This search goes through 9 crystals of space group P4/mbm one at a time, calculating the Young's modulus with PBEsol in VASP, until one reaches 257.66 GPa within 2.00 GPa.

For each candidate, the formation energy from earlier calculations is as follows:

```
candidate  formation energy (eV/atom)
LiTaO3                          −2.70
Cs2IF                           −2.12
SrTiO3                          −3.28
TiNb2Si2                        −0.83
Ti2PdSi2                        −0.87
LiNbO3                          −2.58
Ti2TaSi2                        −0.82
ScB2C2                          −0.42
Ta3Ga2                          −0.32
```

Earlier results for crystals of space group P4/mbm suggest that the Young's modulus is mostly higher where the formation energy is higher, and the search uses this as a guide.

1. Starting with Ta3Ga2, we obtain 300.78 GPa.
2. Above the target, hence a lower formation energy: TiNb2Si2, with −0.83 eV/atom, gives 323.99 GPa.
3. With TiNb2Si2 the result drifted away from the target, against expectation from the formation energy. So the formation energy is not all that counts, and we went on. Since the value exceeds the target, the next candidate should have a lower formation energy. This is Cs2IF, at −2.12 eV/atom, which yields 16.01 GPa.
4. From the last two runs, a linear estimate points to a formation energy of about −1.11 eV/atom. Ti2PdSi2, with −0.87 eV/atom, is closest among the rest and yields 258.28 GPa.

That identifies the crystal sought, and no further candidates are needed.